# Effect of strain along [0001] under uniaxial stress on the volume per atom of InAlN2 (P3m1)

The target is a volume per atom of 13.258 Å³ for InAlN2 (P3m1), within 0.005 Å³. To find the strain along [0001] under uniaxial stress that gives it, runs with MACE-MPA-0 in MACE 0.3.16 were made. For this search, the permitted settings are 0, +0.5, +1 and +1.5 % and no others.

With the first setting, 0 %, the value is 13.152 Å³. Because stretching a crystal usually gives it more volume, a value that is too low calls for a move toward +1 %. The run there gives 13.221 Å³. Drawing a straight line through the last two results puts the target near +1.54 %, so the next run is at +1.5 %. It gives 13.258 Å³. Since the result falls within the tolerance of the target, the search ends.